We want to find the biaxial strain in the (001) plane at which W4SeS7 (Pm) has a density of 8.11 g/cm³, give or take 0.02 g/cm³. To do so, we run calculations with MACE-MPA-0+D3(BJ) in MACE 0.3.16. The calculations can only be carried out at a fixed set of settings, namely -2.4, -1.6, -0.8 and 0 %.

A first calculation at 0 % yields 7.91 g/cm³. It is known that stretching a crystal usually lowers its density. Because the result obtained so far is too low, the next run uses −0.8 %, and it yields 8.01 g/cm³. Drawing a straight line through the two most recent results points to about −1.60 %. We take the closest setting, −1.6 %, and get 8.11 g/cm³. The target of 8.11 g/cm³ has now been reached closely enough, and the search finishes after three runs.